Looking through films that contain magnesium for the right surface energy

This example shows how to search 12 films that contain magnesium for a surface energy of 0.90 J/m², to within 0.03 J/m², by calculating the surface energy of one candidate at a time with SevenNet-l3i5 in SevenNet 0.13.0.

The table below lists the mean nearest-neighbour distance of each candidate, taken from earlier calculations.

| candidate | crystal structure | film | mean nearest-neighbour distance (Å) |
|---|---|---|---|
| Mg2Pt3O8(0001) | R-3m | 9.7 Å | 2.0439 |
| MgZn3O4(010) | Cm | 6.5 Å | 1.9302 |
| MgSnAs2(11-20) | R3m | 8.6 Å | 2.5878 |
| MgCd3Se3S(11-20) | R3m | 6.4 Å | 2.5565 |
| MgBeSe2(11-20) | P3m1 | 9.7 Å | 2.2981 |
| MgZn2O3(010) | Imm2 | 14.7 Å | 1.9652 |
| LiMgPtSn(110) | F-43m | 9.1 Å | 2.7282 |
| MgZnCdO3(11-20) | P3m1 | 6.3 Å | 1.9884 |
| MgSiO3(0001) | R-3 | 9.1 Å | 1.8230 |
| MgAg2GeTe4(100) | I-42m | 9.5 Å | 2.6566 |
| LiMg2Ag(110) | Heusler | 11.8 Å | 2.8539 |
| MgZn2Cd2Te5(010) | Imm2 | 6.7 Å | 2.7202 |

For films that contain magnesium, earlier results suggest that the surface energy is mostly lower where the mean nearest-neighbour distance is larger. This is our guide in choosing the next candidate. We begin with MgCd3Se3S(11-20), which gives a surface energy of 0.37 J/m². That falls short of the target, so we choose a candidate with a smaller mean nearest-neighbour distance, namely MgZn3O4(010) at 1.9302 Å. The calculation gives 0.99 J/m². The last two results define a straight line that reaches the target at a mean nearest-neighbour distance of about 2.0211 Å. Mg2Pt3O8(0001), with 2.0439 Å, is the closest of the remaining crystals, and it gives 0.54 J/m². Using a linear estimate from the last two results, the target should lie at a mean nearest-neighbour distance of about 1.9529 Å. The nearest candidate left is MgZn2O3(010), at 1.9652 Å, which gives 0.89 J/m². That falls within the tolerance, so the search among the crystals is complete.